For ZrTiN (Cmmm), the thickness of a film with (010) faces is sought at which the mean nearest-neighbour distance equals 2.149 Å to within 0.001 Å. The mean nearest-neighbour distance is calculated with PBE using Quantum ESPRESSO. The accessible settings are limited to 3.8, 7.7, 11.5 and 15.4 Å, and the answer is therefore confined to these values.

The first run, at 11.5 Å, gave 2.146 Å. As the value is too low and the direction is not yet known, a second point was calculated at 7.7 Å. The result was 2.138 Å.

That step increased the distance to the target. The search was therefore continued on the other side, at 15.4 Å, giving 2.149 Å. The target is thus met within the tolerance, and the search concludes.